The question was which of 13 crystals that contain tungsten came to a Debye temperature of 266.7 K, within 10.0 K. Candidates were calculated one after the other with PET-OMat-S in UPET.

Listed below is the mean atomic mass of each candidate, known in advance.

\begin{tabular}{lr}
\hline
candidate & mean atomic mass (u) \\
\hline
TiCo4W (Pmma) & 78 \\
WMoO6 (Cmmm) & 47 \\
VWN2 (P3m1) & 66 \\
NbNiWSi6 (I4mm) & 56 \\
HfW2MoN4 (Pm) & 87 \\
Re3W (P4/mmm) & 186 \\
TaW4Mo3 (Pm) & 151 \\
CrW4MoN6 (P1) & 81 \\
Nb4WCN4 (P3m1) & 62 \\
Zr2W2C3 (R3m) & 84 \\
VWN2 (Pmma) & 66 \\
TiCo4Ir2W (Amm2) & 106 \\
CoW2Si3Ge3 (I4mm) & 81 \\
\hline
\end{tabular}

For crystals that contain tungsten, earlier results showed mean atomic mass and Debye temperature moving in opposite directions: where the mean atomic mass was higher, the Debye temperature was mostly lower. The candidates were chosen accordingly.

First candidate: TiCo4Ir2W. Its Debye temperature came out as 438.8 K. To bring the value down toward the target, a higher mean atomic mass was tried: TaW4Mo3, at 151 u, which gave 321.9 K. Fitting a straight line to the last two results pointed to a mean atomic mass of about 172 u. Next was Re3W, with 186 u, the nearest available. Result: 268.6 K. Its result lay within the tolerance, so this was the crystal looked for. The search ended after three runs.